The biaxial strain in the (100) plane at which the band gap of AlIn4P5 (Imm2) equals 0.820 eV within 0.001 eV is sought. Calculations are carried out with rVV10 in VASP. The geometries are those obtained from an earlier relaxation with PBE. The available settings are limited to -2.4, -1.6, -0.8 and 0 %, and no runs are possible at other values.

The first run is made at 0 % and gives 0.698 eV.

The first run was made at the extreme setting of the range, and the value obtained there was too low. Only settings on one side remain, so -1.6 % is run next. It gives 0.818 eV.

Moving on in the same direction, a run at -2.4 % is made, giving 0.820 eV.

The target is thereby met within the tolerance, so no further runs are made.